# Tuning the band gap of ZnS (P6_3mc) by biaxial strain in the (0001) plane

For ZnS (P6_3mc), the biaxial strain in the (0001) plane is varied until the band gap comes to 1.93 eV within 0.01 eV. Method: PBEsol, program: VASP 6.6.1. The available settings are limited to -1.6, -0.8, 0, +0.8 and +1.6 %.

The search begins at 0 %, which gives 2.10 eV.

Too high, but one run does not show which way to go. At +0.8 %, 2.02 eV is obtained.

A straight line through the last two runs reaches the target at about +1.70 %. The nearest available setting, +1.6 %, gives 1.93 eV.

The value is within the tolerance, and the search was stopped here, after three runs.